Among 16 crystals that contain copper, a density of 8.83 g/cm³ (tolerance 0.20 g/cm³) is sought. Each candidate is calculated in turn with PBEsol using VASP.

Each candidate's mean atomic mass is available in advance, as listed here.

| candidate | mean atomic mass (u) |
|---|---|
| Ni5CuSn6 (P-3m1) | 89 |
| TlCuS2 (I-42d) | 83 |
| CuAuSn2 (Pnnm) | 124 |
| KCu6AgO4 (R-3m) | 49 |
| Al5Ni2CuRu2 (P2/m) | 52 |
| NbCuAg2O4 (P-6m2) | 55 |
| Al6CuRh (P-6m2) | 41 |
| In2Cu2TeSeS2 (P1) | 78 |
| LaScCu2Te2O2 (P4mm) | 75 |
| Cu2PF (P-4m2) | 44 |
| In4Cu4Te3SeS4 (P1) | 81 |
| Ti3Ta2CuRh4 (P4mm) | 98 |
| Li2CuCl3 (P-3m1) | 31 |
| Cd2Cu3AgSn2Se8 (C2) | 87 |
| La4Al12CuAgAu2 (I4mm) | 72 |
| LaCuSb2 (P4/nmm) | 111 |

Trend from earlier results, limited to crystals that contain copper: higher mean atomic mass, mostly higher density. Candidates are picked accordingly.

The first candidate is Ti3Ta2CuRh4, with a calculated density of 11.09 g/cm³.

Too high. The next choice is La4Al12CuAgAu2, whose mean atomic mass is lower at 72 u. It yields 5.94 g/cm³.

Joining the last two results by a straight line, the target corresponds to a mean atomic mass near 87 u. Next is Cd2Cu3AgSn2Se8, at 87 u, giving 5.82 g/cm³.

Against expectation, Cd2Cu3AgSn2Se8 moved the result away from the target. The mean atomic mass is a rough guide only. Since the value is below the target, a candidate with a higher mean atomic mass follows: Ni5CuSn6, at 89 u. Result: 8.71 g/cm³.

This is the crystal sought, and the search ends.